The question here is which of 10 crystals of space group Fm-3m reaches a formation energy of -2.4127 eV/atom, give or take 0.0400 eV/atom. We calculated the formation energy one candidate at a time, using r2SCAN in VASP. Earlier calculations give us the mean nearest-neighbour distance of each candidate, listed in the following table.

```
candidate	mean nearest-neighbour distance (Å)
K2CoF6	2.076
Cd7Ag	3.089
Sr2TiSnO6	2.134
BaCaSn2O6	2.209
Rb2TiCl6	2.613
TiSnF6	1.943
Ca2TiSnO6	2.109
Ba2TiSnO6	2.173
Ba2NiWO6	2.137
Ca2ScTaO6	2.147
```

Previous results for crystals of space group Fm-3m suggest that the mean nearest-neighbour distance and the formation energy tend to rise together: a larger mean nearest-neighbour distance mostly means a higher formation energy. We let this guide our choice. The first candidate is Cd7Ag, and its formation energy comes out as 0.0188 eV/atom. This is higher than we want, so we went to BaCaSn2O6, whose mean nearest-neighbour distance of 2.209 Å is smaller. We get -2.4206 eV/atom. So this is the crystal we were looking for.